We looked for the biaxial strain in the (001) plane at which Ni3PtSiGe3 (Pm) has a volume per atom of 13.903 Å³, to within 0.020 Å³, using PET-OMat-S in UPET. Runs were only possible at -3.6, -2.4, -1.2 and 0 %.

The search began at 0 %. The result was 14.147 Å³. Because stretching a crystal usually gives it more volume and the last result was too high, the next setting followed directly: -1.2 %. Its run gave 14.017 Å³. The last two runs, joined by a straight line, pointed to about -2.3 %. The next run was at -2.4 %, the nearest available setting, and gave 13.899 Å³. This was close enough to 13.903 Å³, which ended the search after three runs.

For reference, all runs are given below in the order in which they were performed.

| strain (%) | volume per atom (Å³) |
|---|---|
| 0 | 14.147 |
| -1.2 | 14.017 |
| -2.4 | 13.899 |